Task: find the pressure at which the lattice parameter c of B2PN (P-6m2) reaches 6.177 Å within 0.030 Å, using PBE+D3(BJ) calculations in ABINIT. Runs can be made at 0, 1.5, 3, 4.5 and 6 GPa only.

At 0 GPa: 6.618 Å.

Because pressure usually shortens the lattice parameters, a value that is too high calls for 3 GPa. Result: 6.178 Å. This lies within the tolerance. Done after two runs.